The aim is to find, among 12 crystals of four elements, one with a maximum zone-centre phonon frequency without LO shift of 634 cm⁻¹ (tolerance 100 cm⁻¹). Each candidate is calculated in turn with rVV10 in the unnamed plane-wave code.

From earlier calculations, the candidates have the following volumes per atom:

\begin{tabular}{lr}
\hline
candidate & volume per atom (Å³) \\
\hline
H4C9N2O (C2/m) & 9.592 \\
ScGeSb3S7 (P3m1) & 23.746 \\
PbH9C3I (P2\_1/m) & 12.965 \\
Ga4TeSeS2 (P3m1) & 25.410 \\
NbPb2BiO6 (Pmm2) & 17.364 \\
GaAsP2S6 (R3) & 23.245 \\
AlGa2BAs4 (Pmm2) & 25.054 \\
Ti2TeSe2S (P3m1) & 23.596 \\
InGe2BiS5 (P3m1) & 23.479 \\
NbReMo2S8 (P-6m2) & 18.905 \\
ReMoSeS3 (Pm) & 18.980 \\
InGeBiTe4 (R3m) & 32.573 \\
\hline
\end{tabular}

For crystals of four elements, earlier results mostly pair a larger volume per atom with a lower maximum zone-centre phonon frequency without LO shift, and this guides the search. For InGeBiTe4, the first candidate, the result is 146 cm⁻¹. Below the target, hence AlGa2BAs4 next, whose volume per atom of 25.054 Å³ is smaller. Result: 614 cm⁻¹. This lies close enough to the target of 634 cm⁻¹, which makes this crystal the answer.